We want the strain along [010] under uniaxial stress at which Al2In2P3N (Pmm2) has a transverse strain of 0.4 %. A deviation of up to 0.1 % is acceptable. The calculations use PBEsol in the unnamed code. The calculations are limited to the settings -3, -1.5, +1.5 and +3 %.

The first run is at +3 %. It gives -0.9 %. Physics helps here: a crystal that is stretched in one direction usually shrinks across it. The current value is too low. So we move to +1.5 %. Its result is -0.5 %.

We draw a straight line through the last two results. It meets the target near -1.9 %. We run at -1.5 %, the closest setting, and get 0.4 %. The tolerance is met. The search took three runs.